**Screening crystals that contain zinc for a set value of minimum direct gap**

The goal is a crystal with a minimum direct gap of 2.92 eV, within 0.08 eV, from among 11 crystals that contain zinc. Each candidate is computed separately using LAK in VASP. Known values of mean atomic mass for the candidates are listed below.

```
candidate,mean atomic mass (u)
ZnCd3Se2S2 (P3m1),78.1
ZnCu2GeS4 (I-42m),49.2
ZnO (rock salt),40.7
MgZnSeS (P3m1),50.2
CsZnSb (P-6m2),106.7
Zn3HgSe2S2 (P3m1),77.3
ZnPb2O3 (C2/m),88.0
ZnS (rock salt),48.7
MgZnTeSe (Pmm2),74.1
MgZnTe2 (R3m),86.2
MgZnO2 (R-3m),30.4
```

In earlier results for crystals that contain zinc, the mean atomic mass and the minimum direct gap mostly move in opposite directions: a higher mean atomic mass comes with a smaller minimum direct gap. The search uses this. The first candidate is ZnCd3Se2S2. Its minimum direct gap comes out as 1.35 eV. The result falls short of the target. The next candidate should have a lower mean atomic mass, and ZnO, at 40.7 u, is chosen. It yields 2.92 eV. This is the crystal sought. The search ends after two runs.